The aim is to find the pressure at which the lattice parameter a of Rb2S (antifluorite) reaches 7.4176 Å, within 0.0300 Å. This is determined by a series of r2SCAN+rVV10 calculations in VASP. Within this study, a crystal can be evaluated at 0, 2, 4 and 6 GPa only.

The initial setting is 0 GPa. This gives 7.7170 Å.

The result up to this point is too high. Given that pressure usually shortens the lattice parameters, the setting 4 GPa is examined next. It gives 7.3348 Å.

With the target bracketed by the runs at 0 GPa and 4 GPa, the calculation is repeated at 2 GPa, which lies in between, and gives 7.4940 Å.

The adjacent settings 2 GPa and 4 GPa enclose the target of 7.4176 Å between their results, and no further setting lies between them. Neither result is within the tolerance. The closest result is that of 2 GPa, 7.4940 Å, and a straight line between the two reaches the target near 3.0 GPa.